The search concerned 10 point defects in crystals that contain antimony. A defect formation energy of 3.2 eV, with a tolerance of 0.1 eV, was to be found, and the candidates were calculated one at a time at the PET-MAD-S 1.6+D3(BJ) level with UPET 0.3.1. For each candidate, the outward shift of the neighbours was determined in earlier calculations. These values are listed in the following table.

```
candidate     crystal structure                                                                         defect  mean outward shift of neighbours (Å)
Na3SbSe4                  I-43m                                                   Se vacancy, cell of 31 atoms                                -0.327
GaB2Sb2As                  Imm2                                             B-on-Ga antisite, cell of 30 atoms                                -0.227
GaSb                zinc blende                                                   Sb vacancy, cell of 31 atoms                                -0.428
BiSb3Te3Se3                 R3m                                     Se vacancy (site 2 of 3), cell of 29 atoms                                -0.048
BiSbSe3                     R3m  Bi-on-Sb antisite, −0.5% biaxial strain in the (0001) plane, cell of 35 atoms                                 0.050
Sb2Te2Se                     Cm                                     Se vacancy (site 2 of 3), cell of 29 atoms                                -0.002
GaAlSb2                     R3m                                                   Ga vacancy, cell of 27 atoms                                -0.296
Sb2Te2S                      P1                               Sb-on-S antisite (site 1 of 3), cell of 30 atoms                                -0.040
BiSbTe3                      Cm                              Bi-on-Sb antisite (site 3 of 3), cell of 30 atoms                                 0.047
Bi2Sb2Te3Se3                R3m                    Sb-on-Bi antisite (next to 3 Se and 3 Te), cell of 30 atoms                                -0.034
```

For point defects in crystals that contain antimony, it was found earlier that the defect formation energy is mostly lower where the outward shift of the neighbours is larger. This trend is used in selecting candidates. For the Sb-on-Bi antisite in Bi2Sb2Te3Se3, calculated first, the result was 0.3 eV. The value falls short of the target. Accordingly, the Sb vacancy in GaSb, whose outward shift of the neighbours is smaller at -0.428 Å, was calculated next and yielded 3.2 eV. This crystal is therefore the one that was sought, and the search is ended.